**Step by step: reaching a chosen volume per atom in GaCuTe2 (I-42d) by changing the strain along [001] under uniaxial stress**

At which strain along [001] under uniaxial stress does the volume per atom of GaCuTe2 (I-42d) reach 27.48 Å³, within 0.01 Å³? We answer this with calculations using PET-MAD-S 1.6 in UPET 0.3.1. Runs are available at -1.5, -0.75, 0, +0.75 and +1.5 % and at no other settings.

Starting at 0 %, the calculation returns 27.42 Å³. It helps to recall that stretching a crystal usually gives it more volume. With the value too low, this points us toward +0.75 %, which gives 27.47 Å³. We are now close enough to the target of 27.48 Å³, and the search is complete after two runs.